Our target is a volume per atom of 25.18 Å³ for AlGaSbAs (P3m1), with a tolerance of 0.07 Å³. The setting we vary is the biaxial strain in the (0001) plane, and each run uses MACE-MPA-0+D3(BJ) in MACE. The available settings are -2, -1, 0, +1 and +2 %. Calculations at any other setting cannot be requested.

At +1 %, the first calculation gives 25.89 Å³. The next run uses 0 %. It was chosen because the value so far is too high and because stretching a crystal usually gives it more volume. The result is 25.53 Å³.

A straight line through the last two runs reaches the target at about -1.0 %. The nearest setting available is -1 %, which gives 25.18 Å³. Since this is close enough to 25.18 Å³, within the tolerance, no further runs are needed. The search took three runs in total.